**Tuning the lattice parameter c of Si (P6_3/mmc) by varying the share of Si replaced by Ge**

At which share of Si replaced by Ge does the lattice parameter c of Si (P6_3/mmc) reach 6.39 Å, within 0.01 Å? Answered by r2SCAN calculations in the unnamed plane-wave code. Settings other than 0, 25, 50, 75 and 100 % cannot be run.

Run 1, at 75 %, gives 6.53 Å.

Above target, direction unknown. Second run at 25 %: 6.39 Å.

That meets the target of 6.39 Å within tolerance after two runs. Search complete.